Looking for the biaxial strain in its plane that puts the ionisation energy of GeSnSe4 (single layer) at 5.62 eV to within 0.02 eV, using PBE calculations in CP2K 2026.2. The available settings are limited to -2.4, -1.2, 0, +1.2 and +2.4 %, and the answer must be sought among these.

We started at +2.4 % and got 6.09 eV. Since the first run already used an extreme setting and its value was too high, the search can only move one way. 0 % is next and gives 5.88 eV. Going by a linear estimate, about -3.0 %. The nearest setting is -2.4 %, giving 5.63 eV. Close enough to 5.62 eV, so we're done.

For the record, every run described so far is listed below in the order it was done.

| strain (%) | ionisation energy (eV) |
|---|---|
| 2.4 | 6.09 |
| 0 | 5.88 |
| -2.4 | 5.63 |